Search for a target maximum gap near the Fermi level among cadmium-doped crystals

Out of 11 cadmium-doped crystals, I wanted one whose maximum gap near the Fermi level came to 4.162 eV within 0.080 eV. I ran PBE calculations in VASP, one candidate after another. The table below lists the change in volume per atom of each candidate, taken from earlier calculations.

| candidate | crystal structure | defect | change in volume (%) |
|---|---|---|---|
| GaInO3 | R-3 | Cd-doped, cell of 40 atoms | 2.2 |
| AlInCu2O4 | R-3m | Cd-doped, cell of 32 atoms | 0.1 |
| Na2TaNbO6 | R3 | Cd-doped, cell of 30 atoms | −0.2 |
| ScAl2InO6 | R3 | Cd-doped, cell of 40 atoms | 4.9 |
| Al2SiO5 | Pnma | Cd-doped, cell of 32 atoms | 5.7 |
| Tl2SnAs2S6 | P-3 | Cd-doped, cell of 33 atoms | −0.1 |
| Al7As6P | Imm2 | Cd-doped, cell of 28 atoms | 1.5 |
| GaAlN2 | P3m1 | Cd-doped, cell of 36 atoms | 2.1 |
| Li2ZrTeO6 | R3 | Cd-doped, cell of 40 atoms | 3.9 |
| TlPt2S3 | P-3m1 | Cd-doped, cell of 36 atoms | −4.8 |
| YBi2ClO4 | P4/mmm | Cd-doped, cell of 32 atoms | −0.2 |

Earlier results for cadmium-doped crystals showed that those with a larger change in volume per atom mostly had a larger maximum gap near the Fermi level, so I used that to guide the choice.

The first candidate was Cd-doped GaAlN2, and its maximum gap near the Fermi level came out as 2.209 eV.

Since the value was too low, I went for Cd-doped ScAl2InO6, with a larger change in volume per atom of 4.9 %. It came out at 2.971 eV.

That was too low, so I took a crystal with a larger change in volume per atom next: Cd-doped Al2SiO5, with a change in volume per atom of 5.7 %. It gave 4.152 eV.

That was within the tolerance of the target, so this crystal was the one I was looking for.